It is to be found which of 9 elemental crystals reaches an elastic constant C11 of 257 GPa to within 8 GPa. For this, PW91 calculations in SIESTA are run on one candidate at a time.

Below, the candidates are listed together with their mean nearest-neighbour distance, known from earlier calculations.

```
candidate    mean nearest-neighbour distance (Å)
Ni (fcc)                                  2.4789
Ag (fcc)                                  2.9456
Mn (bcc)                                  2.4227
Ta (P6/mmm)                               2.7209
Co (fcc)                                  2.4872
Zr (P6/mmm)                               2.9875
Nb (P6/mmm)                               2.6768
Li (bcc)                                  2.9574
Ti (P6/mmm)                               2.7075
```

The selection is guided by a trend seen in earlier results for elemental crystals: where the mean nearest-neighbour distance is larger, the elastic constant C11 is mostly lower. A first calculation was made for Ag, giving 108 GPa. To bring the result up, a candidate with a smaller mean nearest-neighbour distance is needed. The next calculation is for Nb, with a mean nearest-neighbour distance of 2.6768 Å, and gives 253 GPa. The target of 257 GPa is met by this crystal, so the search is ended here.